Target: a shortest interatomic distance of 3.440 Å for NaI (rock salt), within 0.010 Å. Setting: isotropic strain. Method: PBE in the unnamed plane-wave code. Calculations are available only at -3.64, 0, +3.13 and +5.36 %.

We start at +3.13 %. This gives 3.367 Å. The value so far is too low. Since stretching the lattice lengthens the bonds, the next run uses +5.36 %. It gives 3.439 Å. It matches the target of 3.440 Å within the tolerance. No further runs are needed.